Using HSE06 in PySCF, I calculate the band gap of one candidate at a time until one of 10 crystals of space group Amm2 reaches 3.766 eV, within 0.100 eV. The geometries were fixed in advance by a relaxation with PBE, and these calculations used them as they were. For every candidate I already know the mean atomic mass, as the following table shows.

| candidate | mean atomic mass (u) |
|---|---|
| Al2Ga2SbAs2P | 62.0 |
| BaTiO3 | 46.6 |
| SrTiO3 | 36.7 |
| In4AsP3 | 78.4 |
| Al4Sb3As | 68.5 |
| CaTiO3 | 27.2 |
| Al4SbAs2P | 51.3 |
| PbTiO3 | 60.6 |
| Al4As3P | 45.5 |
| Cd4SeS3 | 78.1 |

Earlier results for crystals of space group Amm2 show that those with a higher mean atomic mass mostly have a smaller band gap. I use this to guide my choice.

My first calculation is for In4AsP3, and it gives 0.745 eV. That is too low, so I turn to a crystal with a lower mean atomic mass: SrTiO3, whose mean atomic mass is 36.7 u. It gives 3.365 eV. A straight line through the last two results puts the target at a mean atomic mass of about 30.3 u. Of the crystals left, CaTiO3 comes nearest, with 27.2 u, and it gives 3.763 eV. That matches the target of 3.766 eV, and I stop after three runs.